The aim is a net spin moment per atom of 1.469 μB for MnCdFePb (P4mm), within 0.004 μB, and the pressure needed for it is determined by calculation (PBEsol, VASP). Calculations can be carried out only at the following settings: 0, 1.5, 3, 4.5 and 6 GPa.

A first run was made at 0 GPa, giving 1.501 μB. Since the first run, at an extreme setting, gave a value that was too high, the settings on one side only are left. The next run is made with 1.5 GPa, giving 1.483 μB. According to a straight line through the last two points, the target lies at about 2.7 GPa. A run at the nearest setting, 3 GPa, yielded 1.461 μB. Neither 1.5 GPa nor 3 GPa gives a result within the tolerance, although the target of 1.469 μB lies between their results and no setting exists between them. The setting 3 GPa comes closest, with 1.461 μB. A linear estimate puts the target at about 2.5 GPa.

A summary of all runs is given below, arranged in the order of their execution.

| pressure (GPa) | net moment per atom (μB) |
|---|---|
| 0 | 1.501 |
| 1.5 | 1.483 |
| 3 | 1.461 |